For AlBN2 (R3m), the biaxial strain in the (0001) plane is changed until the band gap comes to 3.274 eV, within 0.010 eV. Method: TPSS. Program: VASP. Runs are available only at -2, -1, 0, +1 and +2 %.

The first run is at 0 %. It gives 3.179 eV.

The value is below the target. With one run the direction is not known, so the second run is at +2 %. Result: 3.274 eV.

This is within the tolerance. The search ends.